Worked exercise: searching crystals of four elements for a given mean nearest-neighbour distance

Problem: which of 15 crystals of four elements has a mean nearest-neighbour distance of 2.7752 Å, within 0.0300 Å? We calculate the mean nearest-neighbour distance one candidate at a time, with r2SCAN in the unnamed code. The following table lists the mean atomic mass of each candidate, which is known beforehand.

```
candidate     structure  mean atomic mass (u)
Ti3Mo3C2O4        P-3m1                 43.29
Sr2Ca2Bi2O         Imm2                 98.48
Al3GaAsP3            Cm                 39.81
Hf2TaNbC4        P4/mmm                 84.86
ZnAl4As4Se          R3m                 55.20
AlGa2Ag3O6         C2/m                 48.84
Mg2SiGeSe6           R3                 62.32
Li2Al3AgTe6        P31m                 80.69
LiZrNbCu           Pmm2                 63.65
In4SbAsP2           R3m                 89.74
Ga3BSbP3           Pmm2                 54.33
La3Lu3Ga2O10       Fmm2                 68.95
ZrSiGe4Sn2           Cm                 80.91
Sr2SnPbO6        P4/mmm                 59.71
Al3InSbAs3           Cm                 67.79
```

For crystals of four elements, earlier results link the mean atomic mass to the mean nearest-neighbour distance. A higher mean atomic mass mostly comes with a larger mean nearest-neighbour distance. The search follows this trend.

First we take La3Lu3Ga2O10. Its mean nearest-neighbour distance is 2.1351 Å.

We are below the target. We therefore move to a higher mean atomic mass. The candidate Sr2Ca2Bi2O has 98.48 u and gives 2.8006 Å.

The value matches the target within the tolerance. This crystal is the one sought, found after two runs.